Here the task is to find which biaxial strain in its plane gives WS2 (single layer) a band gap of 1.8 eV, within 0.1 eV, and HSE06 calculations in VASP do the work. The starting point is a set of structures relaxed with PBEsol, a different method from the one behind these results. Now, runs can be done at 0, +1.2, +2.4 and +4.8 %, but not at any other setting.

Beginning at 0 %, the result is 2.5 eV.

The first run lay at the limit of the available settings, and its value is too high. Of the settings left, +2.4 % is taken next. The result is 2.0 eV.

We're heading in the right direction, just not far enough yet. Going on to +4.8 % gives 1.4 eV.

No available setting reaches the target. Between +2.4 % and +4.8 %, which are neighbours, the results straddle 1.8 eV without either landing within the tolerance. The closer result belongs to +2.4 %, at 2.0 eV, and if we draw a straight line between the two points, the target falls at about +3.2 %.